The aim was to find the biaxial strain in the (0001) plane at which the mean nearest-neighbour distance of YAlN2 (P3m1) reached 1.951 Å, within 0.001 Å. This was determined by calculations with LDA in CP2K 2026.2. The available settings were limited to -3, -1.5, 0, +1.5 and +3 %, and no runs were made at other values.

The first run, at 0 %, gave 1.961 Å.

-3 % was tried next and gave 1.950 Å. It had been chosen because the value was too high and because stretching a crystal usually moves its atoms apart.

With this value inside the tolerance, the search was complete after two runs.

Interpolated between the runs, 1.951 Å itself would have been obtained at about -2.73 %.